# Tuning the Young's modulus of SiC (zinc blende) by biaxial strain in the (110) plane

At which biaxial strain in the (110) plane does the Young's modulus of SiC (zinc blende) come to 447.6 GPa, within 1.0 GPa? We answer this with PBEsol calculations in Quantum ESPRESSO. Runs are available at -2.25, -1.5, -0.75 and 0 % and at no other setting.

Our first run uses 0 % and returns 439.2 GPa.
With the first run at an end setting already too low, the search continues in the one direction left open. It tries −0.75 % and obtains 448.2 GPa.
This is within the tolerance, so the search ends.
From an interpolation between the runs, we estimate that −0.700 % gives exactly 447.6 GPa.